We search 15 crystals that contain platinum for a density of 6.907 g/cm³, within 0.400 g/cm³, calculating one candidate at a time with PBEsol in VASP 6.6.1.

For every candidate, the mean atomic mass is known in advance:

| candidate | structure | mean atomic mass (u) |
|---|---|---|
| ZrTaPt2Te8 | P2/m | 140.26 |
| ZnCdPt2 | P4/mmm | 141.99 |
| MnFeCoPt | Pmm2 | 91.20 |
| FeNi3PtIr3 | P-4m2 | 125.46 |
| V2NiPtSi2 | R3m | 68.64 |
| Fe2Co2Pt | R3m | 84.93 |
| Be12Pt | I4/mmm | 23.33 |
| Co2NiPtSi8 | I4/mmm | 49.69 |
| Ga2Pt | P4/mmm | 111.51 |
| Ag2Pt3 | C2/m | 160.20 |
| PtN2 | Pa-3 | 74.36 |
| Fe4Ni2PdPt | P4/mmm | 80.28 |
| FeNiPdPt | P4/mmm | 104.01 |
| CoNiPt2 | P4/mmm | 126.95 |
| Cu2AgPt | I-4m2 | 107.51 |

For crystals that contain platinum, previous calculations show a trend: the mean atomic mass and the density mostly rise together. A higher mean atomic mass therefore suggests a higher density.

1. The first candidate is FeNi3PtIr3, with a density of 16.640 g/cm³.
2. This is too high, so a crystal with a lower mean atomic mass is next: Be12Pt, with 23.33 u. It gives 4.648 g/cm³.
3. Based on a straight line through the last two values, the target lies at a mean atomic mass of approximately 42.57 u. The closest candidate not yet calculated is Co2NiPtSi8, at 49.69 u, and its result is 6.156 g/cm³.
4. A straight line through the last two results puts the target at a mean atomic mass of about 62.82 u. Of the remaining candidates, V2NiPtSi2 comes nearest, with 68.64 u, and it gives 7.800 g/cm³.

No crystal meeting the condition was found in four runs. Taken together with the guiding rule, the results narrow the wanted mean atomic mass to the interval between 49.69 u and 68.64 u. The untried candidates all lie outside it, so the search ends. The closest value obtained was 6.156 g/cm³, for Co2NiPtSi8.